Dependence of the volume per atom of KTaSO2 (P4/mmm) on pressure

For KTaSO2 (P4/mmm), the pressure was sought at which the volume per atom equals 15.7 Å³ to within 0.1 Å³, using SevenNet with SevenNet-l3i5. The runs are restricted to the settings 0, 5, 10, 15 and 20 GPa.

The search was started at 0 GPa, where a value of 16.3 Å³ was obtained.

Because pressure lowers the volume per atom, a result that is too high indicates on which side the next setting lies. 5 GPa was therefore run, giving 15.7 Å³.

This is within the tolerance of the target, and the search was ended after two runs.